The runs below search 11 sheets that contain tin for one with a minimum direct gap of 1.81 eV, within 0.06 eV. Candidates are taken in turn, and each is calculated with LDA in CP2K.

Earlier calculations give the mean nearest-neighbour distance of each candidate, and these values are listed in the following table.

| candidate | form | mean nearest-neighbour distance (Å) |
|---|---|---|
| GeSnSe2S2 | single layer | 2.4920 |
| Sn3PbO4 | 2 layers | 2.1922 |
| ScSnSbS4 | single layer | 2.6372 |
| ZnSn3O4 | 3 layers | 2.0857 |
| SnPbO2 | 4 layers | 2.2331 |
| SnSb2Te4 | 2 layers | 3.0322 |
| TiSn4S10 | 2 layers | 2.4957 |
| SnS2 | single layer | 2.5494 |
| SnSb2Te2Se2 | single layer | 2.9011 |
| MgSnO2 | single layer | 2.0231 |
| SnBiSbSe4 | single layer | 2.8533 |

For sheets that contain tin, earlier results show that the mean nearest-neighbour distance and the minimum direct gap mostly move in opposite directions, with a larger mean nearest-neighbour distance usually meaning a smaller minimum direct gap. This pattern guided which candidates were tried.

The search starts with TiSn4S10, whose minimum direct gap comes out at 0.90 eV.

Being below the target, this calls for a smaller mean nearest-neighbour distance. The next candidate is therefore MgSnO2, whose mean nearest-neighbour distance of 2.0231 Å leads to 2.26 eV.

A straight line through the last two results puts the target at a mean nearest-neighbour distance of about 2.1795 Å. Of the candidates left, Sn3PbO4 comes closest, with 2.1922 Å, and gives 1.81 eV.

This crystal is the one that was looked for, and the search stopped here.